Screening crystals with the zinc-blende structure for a chosen longitudinal speed of sound

Among 12 crystals with the zinc-blende structure, one with a longitudinal speed of sound of 7.85 km/s, within 0.20 km/s, is sought. Candidates are calculated one at a time with PET-MAD-S 1.6+D3(BJ) in UPET.

The table gives the known mean atomic mass of each candidate.

\begin{tabular}{lr}
\hline
candidate & mean atomic mass (u) \\
\hline
GaSb & 96 \\
CdSe & 96 \\
HgS & 116 \\
InP & 73 \\
AlP & 29 \\
SiC & 20 \\
AlAs & 51 \\
AlSb & 74 \\
CdTe & 120 \\
ZnO & 41 \\
SnC & 65 \\
HgSe & 140 \\
\hline
\end{tabular}

Earlier results for crystals with the zinc-blende structure show that those with a higher mean atomic mass mostly have a lower longitudinal speed of sound. The choice of candidate follows this rule.

First, HgS is calculated, giving 3.06 km/s. Since the result is too low, ZnO is taken next, with its lower mean atomic mass of 41 u. It gives 5.89 km/s. The result is too low, which points to a lower mean atomic mass. The next candidate is therefore SiC, with a mean atomic mass of 20 u, and it gives 11.63 km/s. Drawn through the last two results, a straight line meets the target at a mean atomic mass of about 34 u. Nearest among those left is AlP, at 29 u. It yields 7.85 km/s. The result meets the target of 7.85 km/s within the tolerance, so this is the crystal sought.